Tuning the volume per atom of GaAlN2 (P3m1) by biaxial strain in the (11-20) plane

The biaxial strain in the (11-20) plane is sought at which the volume per atom of GaAlN2 (P3m1) comes to 10.76 Å³, within 0.02 Å³. The volume per atom is calculated with PBEsol in VASP 6.6.1. Restriction: the setting is limited to -1, 0, +1 and +2 %.

Run 1 (+1 %): 11.07 Å³.

Result so far: too high. Known relation: stretching a crystal usually gives it more volume. Next setting accordingly: -1 %. Value: 10.77 Å³. This is within the tolerance, and the search ends.